Below, 14 crystals that contain zinc are examined one at a time until one has a volume per atom within 0.70 Å³ of 19.93 Å³. Each volume per atom is calculated with PBEsol in SIESTA.

Each candidate's mean atomic mass is known in advance and appears in the table below.

| candidate | structure | mean atomic mass (u) |
|---|---|---|
| Na6ZnS4 | P6_3mc | 30.1 |
| ZnSn4Te5 | I4/mmm | 117.8 |
| ZnAu2SnSe3S | Cm | 105.9 |
| Zn2Hg2SeS3 | P3m1 | 88.4 |
| Zn6SeS5 | P3m1 | 52.6 |
| Mn3Zn2Au | Cmmm | 82.1 |
| CaZn2Sb2 | P-3m1 | 82.9 |
| ZnAl2SiO6 | P4/mmm | 24.3 |
| Zn4Se3S | Pm | 66.3 |
| MgZnGe2O6 | Cm | 33.1 |
| Zn4Cd4Te5S3 | P3m1 | 90.3 |
| Mg3Zn3N4 | P2/m | 32.5 |
| Zn3Sb2 | Pn-3m | 87.9 |
| Mg3ZnO4 | Cmmm | 25.3 |

Earlier results for crystals that contain zinc show that those with a higher mean atomic mass mostly have a larger volume per atom. This guides the choice of the next candidate.

For the first candidate, Mg3Zn3N4, the volume per atom comes out as 11.96 Å³.

Since the value falls short of the target, Zn4Se3S was taken next because of its higher mean atomic mass of 66.3 u. The result is 21.54 Å³.

A straight line through the two latest results meets the target at a mean atomic mass of about 60.6 u, so the next candidate is Zn6SeS5, at 52.6 u. It yields 20.12 Å³.

This crystal meets the target of 19.93 Å³, and the search stops after three runs.